Looking through crystals that contain strontium for a set value of volume per atom

Aim: find among 13 crystals that contain strontium one whose volume per atom is 33.372 Å³, within 0.900 Å³. Candidates are run one by one with PBEsol in GPAW.

Known values of mean atomic mass for all candidates:

```
candidate,structure,mean atomic mass (u)
RbSr3AsSe2,P4/mmm,83.03
BaSrCu4O4,I-4m2,54.31
BaSrZr2O6,Fm-3m,50.34
SrAlGaSe4,P4/nbm,71.46
SrGeO3,cubic perovskite,41.65
SrNbCrPbO6,F-43m,53.57
Sr2CaTa3O9,P4/mmm,60.14
SrCu4CS,P-6m2,55.12
Sr2Ca2GeSn,Pmn2_1,74.46
BaSrTaSnO6,P4mm,62.06
SrSnS3,R3m,60.50
Sr2TiBiO6,P4/mmm,52.81
Sr2HfTiO6,I4/m,49.76
```

Among crystals that contain strontium, a higher mean atomic mass has mostly gone with a larger volume per atom in earlier results. The search uses this as a guide.

1. First up is Sr2HfTiO6, which gives 12.696 Å³.
2. Too low. Moving to a higher mean atomic mass, we try Sr2Ca2GeSn (74.46 u), which gives 31.838 Å³.
3. Below target, hence a candidate with a higher mean atomic mass: RbSr3AsSe2, with 83.03 u, giving 35.741 Å³.

Left the search there after three runs. On present results and the search rule, the wanted mean atomic mass lies between 74.46 u and 83.03 u, but no candidate left untried comes within those bounds. The nearest miss was Sr2Ca2GeSn at 31.838 Å³.